You vary the share of O replaced by Se for Cu2O (Pn-3m) until its lattice parameter a comes to 4.723 Å within 0.050 Å. The calculations run in the unnamed plane-wave code with r2SCAN. You can run the calculation only at 0, 25, 50, 75 and 100 %.

A first calculation at 0 % gives 4.246 Å.

The first value is too low, and the setting behind it already lies at the edge of the range. The remaining candidates all lie on one side, and 50 % comes next. It yields 4.696 Å. The run at 50 % gives 4.696 Å, close enough to 4.723 Å. You stop here after two runs.